**Transverse speed of sound of ZrN (rock salt) versus share of Zr replaced by Hf: search for a target value**

We search for the share of Zr replaced by Hf that brings the transverse speed of sound of ZrN (rock salt) to 3.14 km/s, within 0.05 km/s, using PET-OMat-S calculations in UPET 0.3.1. Results can be obtained for 0, 25, 50, 75 and 100 %, but not for intermediate or other settings.

The run at 50 % comes first and gives 3.56 km/s. The value is too high. With a single run the direction is unclear, so a second run is made at 25 %. It gives 3.86 km/s. A straight line through the two latest results meets the target near 85 %, so 75 % is run next. It gives 3.33 km/s. A straight line through the last two runs reaches the target at about 93 %. The nearest available setting, 100 %, gives 3.14 km/s. With the target of 3.14 km/s met within tolerance, no further run is needed. The search took four runs.